Matching a target effective electron mass within crystals of four elements

This section searches 11 crystals of four elements for an effective electron mass of 0.32 mₑ, with a tolerance of 0.03 mₑ. The effective electron mass is calculated for each candidate in turn, with LDA in FLEUR MaX-R8.1. Before these calculations, the structures were relaxed with a different method, PBEsol.

Earlier calculations give the band gap of each candidate, as listed below.

```
candidate           band gap (eV)
ScAl2GaN4 (P-42m)           2.991
Cs2AlAgF6 (Fm-3m)           3.228
KNaMg2As2 (P4mm)            0.864
NaTi2BiO6 (P4/mmm)          1.912
Li2TaSbO6 (R-3)             3.024
CsPbBrCl2 (P4/mmm)          1.468
SiGeSn2O8 (Cmmm)            1.368
La2ScInO6 (P2_1/c)          4.134
NaLaSO (P4/nmm)             3.072
La2HfPbO6 (R-3)             2.308
Al3BAs2P2 (P3m1)            0.588
```

The choice is guided by a trend seen in earlier results for crystals of four elements: those with a larger band gap mostly show a larger effective electron mass. The first candidate is NaLaSO, with an effective electron mass of 0.46 mₑ. That is too high, so a crystal with a smaller band gap comes next: ScAl2GaN4, whose band gap is 2.991 eV. It gives 0.33 mₑ. This is the crystal the search was looking for, found after two runs.